**Screening crystals that contain nickel by volume per atom**

The question here is which of 10 crystals that contain nickel has a volume per atom of 11.407 Å³, within 0.300 Å³. We calculate the volume per atom one candidate at a time, with PBEsol in VASP.

Each candidate's mean atomic mass is available from the outset and is listed below.

\begin{tabular}{lrr}
\hline
candidate & structure & mean atomic mass (u) \\
\hline
CoNi3Cu2Sn2 & Pm & 75 \\
Co4Ni3 & I4/mmm & 59 \\
Ni5Si3 & Cmmm & 47 \\
Al8Cd2NiPt & P2/m & 58 \\
ZrTiCoNiO6 & R3 & 35 \\
NiSe & zinc blende & 69 \\
Al6NiPt2Ru3 & Cmmm & 76 \\
VNi2Si & Pmc2\_1 & 49 \\
NiCu9 & P-6m2 & 63 \\
YbNi2Ge2 & I4/mmm & 87 \\
\hline
\end{tabular}

For crystals that contain nickel, earlier calculations suggest that mean atomic mass and volume per atom tend to rise together. The choice of the next candidate follows this trend. First up is ZrTiCoNiO6. The calculation gives a volume per atom of 10.480 Å³. Below target. Going to a higher mean atomic mass, we calculate Ni5Si3 (47 u) and get 10.673 Å³. That is too low, so we move to a crystal with a higher mean atomic mass: VNi2Si, at 49 u. It gives 11.469 Å³. The result lies within the tolerance, which makes this crystal the answer.